Search among point defects in crystals that contain oxygen for a given maximum gap near the Fermi level

We search 10 point defects in crystals that contain oxygen for a maximum gap near the Fermi level of 5.04 eV, within 0.10 eV. One candidate is calculated at a time, with PBE in GPAW.

Earlier calculations provide the distance to the site's neighbours for all candidates, as listed here.

| candidate | crystal structure | defect | mean distance to neighbours (Å) |
|---|---|---|---|
| SiO2 | C2 | F-doped, cell of 24 atoms | 1.84 |
| SiGeN2O | Cm | F-doped, cell of 30 atoms | 1.99 |
| ZrO2 | Ccce | 12.5% Y, +1.5% biaxial strain in the (110) plane | 2.27 |
| TiSnPb2O6 | P4mm | Ba-doped, cell of 40 atoms | 2.80 |
| AlAgO2 | R-3m | Cu-doped, cell of 28 atoms | 1.97 |
| SiGeO4 | Cmmm | Cl-doped, cell of 24 atoms | 2.37 |
| TiO2 | Pnma | V-doped, cell of 24 atoms | 1.88 |
| KNa2AuO2 | Pnnm | 12.5% Cl | 2.77 |
| CaCeZr2O7 | Imma | La-doped, cell of 44 atoms | 2.46 |
| Hf2SiGeO8 | I-4 | Zr-doped, cell of 24 atoms | 2.22 |

For point defects in crystals that contain oxygen, earlier results link the two properties. Those with a larger distance to the site's neighbours mostly have a smaller maximum gap near the Fermi level. The next candidate is chosen on this basis.

We start with F-doped SiGeN2O. It gives 2.36 eV. Below the target, so we move to a smaller distance to the site's neighbours. F-doped SiO2 has 1.84 Å and gives 5.04 eV. This crystal is the match. The search took two runs.